Calculations with LDA in VASP are used to search 12 crystals that contain arsenic. The target is a volume per atom of 23.011 Å³, with a tolerance of 0.700 Å³. One candidate is calculated at a time. We already know the mean atomic mass of all candidates. It is listed below.

<table>
<tr><th>candidate</th><th>mean atomic mass (u)</th></tr>
<tr><td>AlIn5Sb5As (Cm)</td><td>107</td></tr>
<tr><td>B6Sb5As (P3m1)</td><td>62</td></tr>
<tr><td>GaB3As4 (R3m)</td><td>50</td></tr>
<tr><td>Al4B4As3PN4 (P-6m2)</td><td>29</td></tr>
<tr><td>GaIn5As3P3 (Pm)</td><td>80</td></tr>
<tr><td>Al3In3SbAs2P3 (P31m)</td><td>66</td></tr>
<tr><td>Mg2ZnAs2P4 (P-42m)</td><td>43</td></tr>
<tr><td>Al2SbAs (P-4m2)</td><td>63</td></tr>
<tr><td>Ga4AsN3 (P3m1)</td><td>49</td></tr>
<tr><td>NaAs3 (R-3m)</td><td>62</td></tr>
<tr><td>Mg3Cd3As4 (P-43m)</td><td>71</td></tr>
<tr><td>Ga3As2P (P3m1)</td><td>65</td></tr>
</table>

Among crystals that contain arsenic, a higher mean atomic mass mostly goes with a larger volume per atom. We use this to guide the search. The search starts with GaIn5As3P3, which gives 25.175 Å³. The value is too high. A lower mean atomic mass is called for, so Mg3Cd3As4 comes next (71 u). The result is 23.434 Å³. This crystal meets the requirement, and the search ends.